# Finding the pressure that gives CaMg2Sb2 (P-3m1) the wanted mean nearest-neighbour distance

Problem: at which pressure does the mean nearest-neighbour distance of CaMg2Sb2 (P-3m1) reach 2.892 Å, to within 0.006 Å? We answer this with PBEsol calculations in SIESTA 5.4.2. Keep in mind that calculations are available only at 0, 2, 4, 6 and 8 GPa, so the answer has to be one of these settings.

We start at 0 GPa and obtain 2.926 Å.

So far the result is too high. Recall that pressure usually brings the atoms closer together. Following that, we try 2 GPa next and obtain 2.892 Å.

The target is met within the tolerance, and the search is complete.